We look for the pressure that brings the mean nearest-neighbour distance of HfWMo2N4 (P3m1) to 2.1678 Å, to within 0.0009 Å, with PBEsol calculations run in VASP. Only 0, 2.5, 5, 7.5 and 10 GPa are available as settings for the runs.

We start at 0 GPa and obtain 2.1764 Å. The current result is too high. Because pressure usually brings the atoms closer together, the step goes to 5 GPa. It gives 2.1672 Å. The result is close enough to 2.1678 Å, and the search ends here. Exactly 2.1678 Å would require about 4.67 GPa, by interpolation between the runs.